**Determination of the biaxial strain in the (001) plane at which InAuS3 (Cc) attains a target strain normal to the plane**

The question addressed was at which biaxial strain in the (001) plane the strain normal to the plane of InAuS3 (Cc) attains 0.57 %, within 0.05 %. It was answered by PBEsol calculations performed with GPAW. Runs are available at -1.5, -0.75, +0.75 and +1.5 % only.

At +1.5 %, a value of −0.45 % was obtained in the first run. So far the result is too low. It is known that a crystal that is stretched in a plane usually gets thinner across it. Accordingly, +0.75 % is chosen as the next setting, and −0.24 % is obtained. A straight line through the last two runs reaches the target at about −2.14 %. The nearest available setting, −1.5 %, was used next and gave 0.59 %. The tolerance is met, and the search is concluded with three runs in total.